**Required pressure for a target volume per atom in RuWO5 (I4mm)**

This memo tracks a search on RuWO5 (I4mm). The pressure is varied until the volume per atom is 16.418 Å³ within 0.040 Å³. All runs use PBEsol in Quantum ESPRESSO. Runs are possible at 0, 1.5, 3 and 6 GPa only.

Start at 0 GPa. Result: 16.748 Å³. It is known that pressure lowers the volume per atom. The value is too high, so 1.5 GPa is the next setting. It gives 16.525 Å³. The change helped but fell short. A run further out, at 6 GPa, gives 15.891 Å³. The target lies between the results at 1.5 GPa and 6 GPa. Next is 3 GPa, between them. It gives 16.307 Å³. The search ends without a match. 1.5 GPa and 3 GPa are neighbours, and their results bracket 16.418 Å³. Both miss the tolerance. The closest is 1.5 GPa at 16.525 Å³. Linear interpolation puts the target near 2.2 GPa.